One at a time, 9 crystals that contain cadmium are calculated with PBEsol in GPAW until one reaches an effective electron mass of 0.24 mₑ, within 0.01 mₑ. Earlier calculations give the band gap of each candidate:

| candidate | structure | band gap (eV) |
|---|---|---|
| MgZn2Cd3S6 | P3m1 | 1.4 |
| Zn2Cd4Se3S3 | Pc | 0.8 |
| Zn2Cd2SeS3 | Fmm2 | 1.2 |
| Cs2MgCdBr6 | P-3m1 | 3.2 |
| MgZn3Cd4Te8 | I-4m2 | 0.9 |
| Zn2Cd4Se3S3 | Pm | 0.8 |
| MgCdTe2 | P3m1 | 1.3 |
| HfCd2Cu4SnS8 | Amm2 | 0.4 |
| Cd5SeS4 | Imm2 | 0.8 |

Earlier results for crystals that contain cadmium show that a larger band gap mostly goes with a larger effective electron mass. This guides the choice.

The search starts with MgZn3Cd4Te8, which gives 0.08 mₑ.

A larger band gap should raise the result, so MgZn2Cd3S6 (1.4 eV) follows and gives 0.16 mₑ.

Below the target. Next is Cs2MgCdBr6, whose band gap is larger at 3.2 eV, giving 0.41 mₑ.

The search closes here. From the results and the rule used to pick candidates, the wanted band gap lies between 1.4 eV and 3.2 eV, and none of the untried crystals has a value in that range. Closest so far: MgZn2Cd3S6, with 0.16 mₑ.